Using PET-OMat-S in UPET 0.3.1, we looked for the pressure at which the lattice parameter c of WSnO5 (I4mm) equals 8.8761 Å to within 0.0500 Å. Runs are only possible at the following settings: 0, 3, 6 and 12 GPa.

The search begins at 0 GPa, where the value is 9.3511 Å. Our current value is too high. Physics points the way here: pressure usually shortens the lattice parameters. Following that, we moved to 6 GPa and obtained 8.8848 Å. That is close enough to the target of 8.8761 Å, and no further runs are needed.